Using MACE-MPA-0+D3(BJ) in MACE 0.3.16, we calculate the interlayer binding energy of 12 sheets that contain tellurium in sequence until one reaches 0.5447 J/m² within 0.0200 J/m².

The candidates and their layer spacing, as obtained in earlier calculations, are:

```
candidate	form	layer spacing (Å)
BiSbTeSe2	parallel, Se over Se	10.6451
MoTeSe	turned 180°, Te over Mo	6.7653
InSbTe2Se	parallel, Te over Te	10.6299
BiSbTe3	turned 180°, Te over Bi	10.2650
ScSbTeSe2	turned 180°, Te over Se	10.5003
Bi2Te3	parallel, Te over Te	11.3262
WTeS	turned 180°, S over a hollow	6.4291
MoTeS	turned 180°, S over Te	7.0395
WTeSe	turned 180°, Se over a hollow	6.5708
Sb2Te2Se	turned 180°, Te over Sb	9.9102
Sb2Te3	parallel, Te over Te	11.1473
GaInTeSe	parallel, Se over Te	9.0376
```

Among sheets that contain tellurium, previous calculations indicate that those with a larger layer spacing tend to have a lower interlayer binding energy. The search uses this trend.

The search begins with Bi2Te3. Its calculated interlayer binding energy is 0.2613 J/m². To raise the result, the search moves to a smaller layer spacing with GaInTeSe (9.0376 Å), which gives 0.2097 J/m². The rule of thumb fails for GaInTeSe, whose result moved away from the target. The layer spacing alone does not decide the outcome. To raise the result, the search moves to a smaller layer spacing with WTeS (6.4291 Å), which gives 0.7400 J/m². Linear estimation gives a layer spacing of about 7.3898 Å for the target. Among the candidates left, MoTeS lies nearest at 7.0395 Å, and its result is 0.2944 J/m². Drawing a straight line through the last two results suggests a layer spacing near 6.6966 Å. The nearest remaining candidate is MoTeSe (6.7653 Å), giving 0.5350 J/m². No further candidates need to be examined, since this crystal meets the tolerance.